The question is at which share of S replaced by Te the mean nearest-neighbour distance of GaCuS2 (I-42d) reaches 2.59 Å, within 0.01 Å. We answer it with r2SCAN calculations in the unnamed plane-wave code. The available runs are at 0, 25, 50, 75 and 100 % only.

At 25 % the result is 2.34 Å. Too low, and with a single point the direction is unclear. A second run at 75 % gives 2.41 Å. We moved toward the target but not far enough. The next run, at 100 %, gives 2.59 Å. That is within the tolerance, so the search stops here.